Among 12 antimony interstitials I want to find one with a defect formation energy of 1.46 eV, within 0.09 eV. The defect formation energy is computed with PBEsol in VASP for one candidate after another.

Here is the maximum shift of a host atom of each candidate, as found in earlier calculations.

```
candidate	crystal structure	defect	max. shift of a host atom (Å)
Ga3SbAsP	Imm2	Sb interstitial, cell of 31 atoms	1.37
NiSbSe4	P2/m	Sb interstitial, cell of 25 atoms	2.61
GaInSb2	R3m	Sb interstitial, cell of 29 atoms	1.59
Al5Sb3As2	I-4m2	Sb interstitial, cell of 31 atoms	1.82
SrZrPd2Sb2	R3m	Sb interstitial, cell of 25 atoms	0.49
Sb	R-3m	Sb interstitial, cell of 33 atoms	0.42
In5SbAs4	R3m	Sb interstitial, cell of 31 atoms	2.32
Zr4GeSb7	Pm	Sb interstitial, cell of 25 atoms	2.27
PdSb2	Pa-3	Sb interstitial, cell of 25 atoms	1.24
Al3GaSb2As2	Amm2	Sb interstitial, cell of 33 atoms	2.01
BaPtSb	P-6m2	Sb interstitial, cell of 25 atoms	2.67
MnNiSb	half-Heusler	Sb interstitial, cell of 25 atoms	2.39
```

Earlier results tell me that, for antimony interstitials, the defect formation energy mostly goes down when the maximum shift of a host atom goes up. This guides which candidate I try next. Starting with the Sb interstitial in PdSb2, I get 3.74 eV. Too high, then. I move to the Sb interstitial in BaPtSb, whose maximum shift of a host atom is larger at 2.67 Å, and get 1.40 eV. The result lies within the tolerance of the target, which makes this the crystal I wanted.